# Target electron affinity within films that contain oxygen

This search goes through 8 films that contain oxygen, one at a time, until one shows an electron affinity of 5.6 eV within 0.1 eV. Method: PBE in SIESTA. These calculations use structures previously relaxed with r2SCAN.

Known band gap of the candidates, taken from earlier calculations:

| candidate | crystal structure | film | band gap (eV) |
|---|---|---|---|
| LaY3O6(11-20) | P3m1 | 7.4 Å | 3.21 |
| MgZn3Cd2O6(10-10) | P31m | 5.1 Å | 1.50 |
| BaZrO3(100) | I4/mcm | 11.9 Å | 3.50 |
| AlGaO3(010) | Cc | 11.2 Å | 3.10 |
| Ca2PbO4(010) | Pbam | 14.6 Å | 1.63 |
| ZrTiO4(001) | P2_1 | 5.1 Å | 2.63 |
| LaTaSiGeO8(100) | I-4m2 | 3.5 Å | 1.81 |
| HfSiO4(010) | Cmmm | 9.8 Å | 1.09 |

Earlier results for films that contain oxygen show that those with a larger band gap mostly have a smaller electron affinity. This guides the choice.

1. The first candidate is MgZn3Cd2O6(10-10). Its electron affinity comes out as 4.1 eV.
2. Since the value is too low, HfSiO4(010) is tried next for its smaller band gap of 1.09 eV. It gives 5.6 eV.

This is the crystal sought, and the search ends.